Among 11 crystals that contain phosphorus, one with an effective electron mass of 0.260 mₑ, within 0.020 mₑ, is sought. The effective electron mass is calculated for one candidate after another with rSCAN in VASP. The table below lists the minimum direct gap of the candidates as known from earlier calculations.

\begin{tabular}{lrr}
\hline
candidate & structure & minimum direct gap (eV) \\
\hline
Ga3As2P & P3m1 & 1.25 \\
CdSnP2 & P-4m2 & 0.30 \\
Ag6SbPS6 & R3 & 1.87 \\
GaInP2 & P-4m2 & 1.34 \\
Ag6AsPS6 & R3 & 1.89 \\
HgSiPN & P3m1 & 0.34 \\
InP & zinc blende & 1.02 \\
AlP & zinc blende & 3.90 \\
Ga4As3P & Cm & 1.18 \\
LiPF4 & P-43m & 3.76 \\
Al4SbAs2P & Pmm2 & 1.07 \\
\hline
\end{tabular}

Among crystals that contain phosphorus, a larger effective electron mass is mostly seen where the minimum direct gap is larger, according to earlier results. This guides the selection.

For CdSnP2, taken first, the effective electron mass is found to be 0.044 mₑ. As the value is too low, Al4SbAs2P is calculated next, its minimum direct gap being larger at 1.07 eV. The result is 0.289 mₑ. A straight line through the last two results places the target at a minimum direct gap of about 0.98 eV. Of the remaining candidates, InP comes nearest (1.02 eV) and gives 0.074 mₑ. From the results so far and the rule that guided the search, the wanted crystal is expected to have a minimum direct gap between 1.02 eV and 1.07 eV. No untried candidate falls in this range, so the search is ended here. The closest result was obtained for Al4SbAs2P, with 0.289 mₑ.